Adjusting biaxial strain in the (100) plane in Mn6GaAuC2 (P4/mmm) until the maximum atomic spin moment matches the target

I am searching for the biaxial strain in the (100) plane that brings the maximum atomic spin moment of Mn6GaAuC2 (P4/mmm) to 2.958 μB, within 0.008 μB. Each run is an optB88-vdW calculation in VASP. Geometries: relaxed earlier with PBE, then kept fixed for these calculations. For this, I am restricted to runs at -0.5, 0, +0.5 and +1 %.

First setting tried: 0 %. Result: 2.938 μB. That falls short of the target. I needed a second point to see the direction and took −0.5 %: 2.894 μB. Further from the target than before. On the other side, +0.5 % gives 2.977 μB. End of search, no setting found. The results for the neighbouring settings 0 % and +0.5 % bracket 2.958 μB, yet both miss the tolerance. Best is +0.5 %, giving 2.977 μB. By linear interpolation the target would sit near +0.26 %.